Share of Ag replaced by Cu needed for a given density in Ag (hcp)

Question: at which share of Ag replaced by Cu does the density of Ag (hcp) reach 9.383 g/cm³, within 0.060 g/cm³? Calculations with r2SCAN in VASP answer it. Runs are possible only at the following settings: 0, 25, 50, 87.5 and 100 %.

At 100 % the first run gives 9.179 g/cm³. With the first run at the edge of the range already too low, the remaining candidates all lie on one side. The next is 87.5 %, with 9.345 g/cm³. That is within the tolerance. The search stops here, after two runs.